Which of the crystals of two elements has the wanted density

The question is which of 10 crystals of two elements reaches a density of 6.659 g/cm³ within 0.400 g/cm³. Each candidate gets its own PBE calculation in VASP. The candidates and their mean atomic masses, which are already known:

| candidate | mean atomic mass (u) |
|---|---|
| ZnAu2 (I4/mmm) | 153 |
| Hg2S3 (P-3m1) | 99 |
| Ba3Hf (Cu3Au type) | 148 |
| SiCl (P4/mmm) | 32 |
| Si2N (P-4m2) | 23 |
| Al3Pt (P-4m2) | 69 |
| SrW3 (I4/mmm) | 160 |
| ZnS2 (I4/mmm) | 43 |
| BO (P6/mmm) | 13 |
| AlAs4 (Fmmm) | 65 |

Among crystals of two elements, a higher mean atomic mass has mostly gone with a higher density in earlier results, so I let that guide which candidate to try.

1. My first calculation is for SiCl. The result is 2.705 g/cm³.
2. The result is too low. Next is Al3Pt, whose mean atomic mass is higher at 69 u, and it gives 6.489 g/cm³.

I stopped here, since this crystal fits the target of 6.659 g/cm³.